### CdF2 (fluorite): steering its minimum direct gap with the pressure

Calculations with PBE+SOC in FLEUR are used to find the pressure at which the minimum direct gap of CdF2 (fluorite) comes to 3.545 eV, within 0.007 eV. The structures themselves come from an earlier relaxation with PBEsol. The available runs cover 0, 2.5, 5 and 10 GPa and nothing in between.

A first run at 0 GPa returns 3.501 eV. With the first run at an extreme setting already falling short, the search can move in one direction only. It continues with 5 GPa and obtains 3.584 eV. Drawing a straight line through the last two points puts the target near 2.7 GPa. The closest setting we can use is 2.5 GPa, and it yields 3.545 eV. With the target reached within the tolerance, no further runs are needed. In total the search took three runs.